Our question is this: which biaxial strain in the (0001) plane brings the mean nearest-neighbour distance of W2MoN3 (R3) to 1.9643 Å, to within 0.0010 Å? To find out, we run calculations with PET-MAD-S 1.6 in UPET 0.3.1. We can only run the calculations at the following settings: -1.6, -0.8, 0, +0.8 and +1.6 %. Values in between are not available.

The first run, at 0 %, gives 1.9741 Å. This value is above the target. With only one run, we cannot yet tell which direction helps, so we try +1.6 % next and get 1.9649 Å. That is close enough to the target of 1.9643 Å, so the search stops here after two runs.